Band gap of ZrTi3O8 (Pm) as a function of share of Ti replaced by Hf

The target is a band gap of 3.24 eV for ZrTi3O8 (Pm), to within 0.04 eV. The setting varied is share of Ti replaced by Hf, and each run uses PBE in CP2K 2026.2. Runs exist for 0, 33.3, 66.7 and 100 % only.

A first calculation at 0 % returns 2.81 eV. Too low a value at the very first setting, which lies at one end of the range, leaves settings on one side only. Of these, 66.7 % is tried next and gives 3.34 eV. With the target bracketed by 0 % and 66.7 %, a run at 33.3 % follows and yields 3.23 eV. The search is complete after three runs, since the result lies within the tolerance. For exactly 3.24 eV, interpolating between runs gives a setting of about 36.3 %.